Using VASP 6.6.1 with HSE06, we look for the pressure at which the band gap of SnSiO4 (Cmmm) comes to 4.08 eV, to within 0.02 eV. Relaxation of the structures had been done with PBE ahead of these runs. Sampling is restricted to 0, 2, 4 and 8 GPa, with nothing in between.

A first calculation at 0 GPa returns 3.63 eV. With the first run at a limit of the range and its value too low, the remaining choices all lie on one side. The run at 2 GPa yields 3.75 eV. Drawing a straight line through the last two points puts the target near 7.5 GPa, so 8 GPa comes next and gives 4.08 eV. The target of 4.08 eV is met within the tolerance, and the search is complete after three runs.

Below, the runs appear in the sequence in which they were carried out.

```
pressure (GPa)  band gap (eV)
0                        3.63
2                        3.75
8                        4.08
```